**A target maximum zone-centre phonon frequency without LO shift among crystals of space group R3m**

There are 14 crystals of space group R3m to choose from. We want one whose maximum zone-centre phonon frequency without LO shift is 710 cm⁻¹, within 20 cm⁻¹, and we calculate one candidate at a time with PET-OMAD-S in UPET 0.3.1.

For every candidate, the bulk modulus is already known from earlier calculations. Here they are.

| candidate | bulk modulus (GPa) |
|---|---|
| Hf3VC2N2 | 247.30 |
| Zn4Te3Se | 51.11 |
| ZrHf3CN3 | 249.64 |
| Al3In2As5 | 60.81 |
| Al2In3P4N | 78.88 |
| TaGaGeC | 120.57 |
| Ga4CdBi4S | 42.29 |
| ZrHf2N4 | 212.52 |
| Ti2TaNbN4 | 283.78 |
| Al5In2Sb2As5 | 56.53 |
| LuScPt2Bi2 | 99.58 |
| Zr2Nb2VN5 | 258.87 |
| Ge5Sn2Pb3 | 43.59 |
| AlGa2In2Sb5 | 43.37 |

We can make use of earlier results for crystals of space group R3m. In those, the bulk modulus and the maximum zone-centre phonon frequency without LO shift mostly rise together, so a higher bulk modulus points to a higher maximum zone-centre phonon frequency without LO shift.

We begin with AlGa2In2Sb5. Its maximum zone-centre phonon frequency without LO shift comes out as 309 cm⁻¹. We are below the target, so the next crystal should have a higher bulk modulus. ZrHf2N4 fits, with 212.52 GPa, and gives 796 cm⁻¹. We are above the target, so the next crystal should have a lower bulk modulus. TaGaGeC fits, with 120.57 GPa, and gives 635 cm⁻¹. No crystal turned up this time. Taken together, the results and the search rule point to a bulk modulus between 120.57 GPa and 212.52 GPa. Yet every candidate still untried lies outside that interval. So the search closes here, and the best result remains that of TaGaGeC, with 635 cm⁻¹.